## Which of the films with (11-20) faces has the surface energy we need

Here is the search for a surface energy of 0.68 J/m², within 0.10 J/m², among 14 films with (11-20) faces. The surface energy was calculated for one candidate at a time, with r2SCAN in the unnamed plane-wave code. The table below gives the mean nearest-neighbour distance for each candidate, taken from earlier calculations.

\begin{tabular}{lrrr}
\hline
candidate & crystal structure & film & mean nearest-neighbour distance (Å) \\
\hline
LiCuS(11-20) & P6\_3/mmc & 9.7 Å & 2.293 \\
GaAlP2(11-20) & P3m1 & 9.6 Å & 2.332 \\
Mo2O3(11-20) & R-3c & 9.3 Å & 2.014 \\
MgCd2O3(11-20) & P3m1 & 7.0 Å & 2.019 \\
Ga2SbAs(11-20) & P3m1 & 8.4 Å & 2.479 \\
InCdSbS(11-20) & R3m & 4.4 Å & 2.560 \\
In5Sb2AsP2(11-20) & R3m & 8.7 Å & 2.622 \\
BaHfAs2(11-20) & R-3m & 8.0 Å & 2.768 \\
Ni2SbAs(11-20) & P-6m2 & 5.6 Å & 2.392 \\
ZrTa2C3(11-20) & P-3m1 & 9.6 Å & 2.172 \\
GaInAsN(11-20) & R3m & 5.7 Å & 2.074 \\
TiTaCN(11-20) & R3m & 4.6 Å & 2.088 \\
Zr2TaSiC4(11-20) & P3m1 & 8.5 Å & 2.006 \\
BaAgP(11-20) & P6\_3/mmc & 11.1 Å & 2.755 \\
\hline
\end{tabular}

For films with (11-20) faces, previous results suggest that where the mean nearest-neighbour distance is larger, the surface energy is mostly lower. I let that guide the search.

The first candidate was Zr2TaSiC4(11-20), with a surface energy of 1.56 J/m².

With the result too high, I turned to ZrTa2C3(11-20), which has a larger mean nearest-neighbour distance (2.172 Å), and obtained 3.46 J/m².

With ZrTa2C3(11-20) the search went backwards, despite the rule of thumb, so the mean nearest-neighbour distance evidently isn't everything. Being above the target, this pointed towards a larger mean nearest-neighbour distance, so I took BaHfAs2(11-20) next, with a mean nearest-neighbour distance of 2.768 Å, and got 0.75 J/m².

So this is the crystal in question, and the search ended after three runs.